The task is to find which of 13 crystals of space group I-4m2 has an effective electron mass of 0.29 mₑ, within 0.03 mₑ. The effective electron mass is computed with r2SCAN in the unnamed code, one candidate at a time. From earlier calculations, the band gap of each candidate is already known:

| candidate | band gap (eV) |
|---|---|
| La3Ti2N3O4 | 1.39 |
| ZrHfGe2O8 | 5.10 |
| AlGa2In2As5 | 0.75 |
| AlGa2In2Sb5 | 0.42 |
| SrCu4PbO4 | 1.58 |
| Y5Sc3In4N12 | 0.89 |
| Cd3Hg2SeS4 | 0.50 |
| HfSi2GeO8 | 2.24 |
| Mg2Zn3SeS4 | 2.96 |
| Ti2SiGeO8 | 3.10 |
| In3AsP2 | 0.68 |
| Al2In3P5 | 1.66 |
| Si2Ge3Sn | 0.44 |

Among crystals of space group I-4m2, a larger band gap has mostly gone with a larger effective electron mass in earlier results, and this guides which candidate to try next.

The calculation for Cd3Hg2SeS4, our first candidate, returns 0.07 mₑ. The result falls short, so we pick Y5Sc3In4N12, with a larger band gap of 0.89 eV. Its result is 0.30 mₑ. This crystal meets the target of 0.29 mₑ within the tolerance, so it is the one we were looking for, found after two runs.